Among 8 crystals that contain nitrogen, one with a density of 5.529 g/cm³ to within 0.070 g/cm³ is sought. Candidates are calculated one after another, using GFN1-xTB in tblite.

The table below gives the known mean atomic mass of every candidate.

```
candidate  structure  mean atomic mass (u)
ScGa3N4        Pm-3m                    39
Ga3BiN4           Pm                    59
Ti4MoN3     P6_3/mmc                    41
AlB3N4         P-43m                    14
Ti3WCN3         P3m1                    48
Ti2N            R-3m                    37
Ga3SbN4        P-43m                    48
ZrTi5C2N2         C2                    38
```

The selection relies on a trend seen in earlier results for crystals that contain nitrogen: a higher mean atomic mass mostly accompanies a higher density.

Ti2N is calculated first. Its density is 4.988 g/cm³. With the value too low, the next choice is Ti4MoN3, whose mean atomic mass of 41 u is higher. The calculation gives 5.926 g/cm³. From the last two results, a linear estimate locates the target at a mean atomic mass of about 39 u. ScGa3N4, at 39 u, is the closest candidate left and gives 6.587 g/cm³. For ScGa3N4, the result departs from the target instead of approaching it. This indicates that the mean atomic mass does not account for everything. The search continues nonetheless. With the value too high, the next choice is ZrTi5C2N2, whose mean atomic mass of 38 u is lower. The calculation gives 5.493 g/cm³. The value is within the tolerance of the target, so this is the crystal that was looked for, and four runs were needed.